The effective hole mass of crystals of space group Pmmm: locating a crystal with a wanted value

Here it is shown how one of 12 crystals of space group Pmmm can be found with an effective hole mass within 0.080 mₑ of 0.370 mₑ. Each calculation is made with PBEsol in VASP 6.6.1 and covers a single candidate.

Before the search is started, the known values of band gap for the candidates are listed, taken from earlier calculations.

\begin{tabular}{lr}
\hline
candidate & band gap (eV) \\
\hline
ZrGeO4 & 1.0 \\
HfSi2GeO8 & 1.8 \\
Cs2Pb2I3Br3 & 1.1 \\
Hf2GeSnO8 & 1.9 \\
ZrTiO4 & 1.9 \\
Sc2AlGaN4 & 0.5 \\
Tl2SnPbIBr5 & 0.5 \\
NaCdHBr2 & 1.5 \\
Zr3SiO8 & 1.4 \\
CsSnI2Cl & 1.5 \\
TlPbI2Br & 0.7 \\
K2SnPbIBr5 & 0.6 \\
\hline
\end{tabular}

For crystals of space group Pmmm, the band gap and the effective hole mass have mostly risen together in earlier results: a larger band gap went with a larger effective hole mass. The next candidate is chosen on this basis. The search is started with HfSi2GeO8. Its effective hole mass comes out as 1.796 mₑ. This result is too high, so a crystal with a smaller band gap is chosen next: ZrGeO4, whose band gap is 1.0 eV. It gives 2.028 mₑ. With ZrGeO4, the search has moved away from the target, contrary to the rule of thumb. Band gap is thus only a rough guide, and further candidates are tried. A smaller band gap should bring the value down, so Sc2AlGaN4 is chosen, with 0.5 eV. Its result is 0.278 mₑ. This result is too low, so a crystal with a larger band gap is chosen next: K2SnPbIBr5, whose band gap is 0.6 eV. It gives 0.070 mₑ. The result for K2SnPbIBr5 has moved away from the target, against the rule of thumb. So band gap is not all that counts, and the search is continued. A larger band gap should bring the value up, so TlPbI2Br is chosen, with 0.7 eV. Its result is 0.313 mₑ. With 0.313 mₑ, the result for TlPbI2Br lies within the tolerance, so the search is finished.